# Finding the pressure at which W2MoS6O3 (Cmmm) reaches a set lattice parameter c

Search over pressure for W2MoS6O3 (Cmmm). Target lattice parameter c: 3.786 Å within 0.001 Å. Each run is a PBE calculation in SIESTA. The available settings are 0, 1, 2 and 3 GPa. No others can be run.

First setting 3 GPa. The value comes out as 3.779 Å.

The value so far is too low. It is known that pressure usually shortens the lattice parameters. So the next setting is 2 GPa. It gives 3.786 Å.

2 GPa gives 3.786 Å, which meets the target. Two runs were needed.